At which biaxial strain in the (001) plane does the density of Si5GeN8 (Pm) reach 3.75 g/cm³, within 0.01 g/cm³? I answer this with PET-MAD-S 1.6 calculations in UPET. I can run calculations only at the following settings: -3, -1.5, 0, +1.5 and +3 %.

I start at 0 % and obtain 3.60 g/cm³.
My current result is too low, and stretching a crystal usually lowers its density. I therefore chose -1.5 % and obtained 3.68 g/cm³.
From a straight line through the last two points, the target lies at roughly -2.8 %. I use -3 % and get 3.75 g/cm³.
That is within the tolerance, so the search ends here.